We now use tblite and GFN1-xTB to find out at what biaxial strain in the (0001) plane the mean nearest-neighbour distance of Si4GeSnC4 (P3m1) comes to 1.9938 Å, allowing a tolerance of 0.0010 Å. Only the following settings are available for the runs: -0.75, 0, +0.75 and +1.5 %.

Starting at 0 %, we obtain 1.9866 Å.

With the value currently too low, we can use the fact that stretching a crystal usually moves its atoms apart. This points us to +0.75 %, which gives 1.9932 Å.

This lies within the tolerance, so the search is finished after two runs.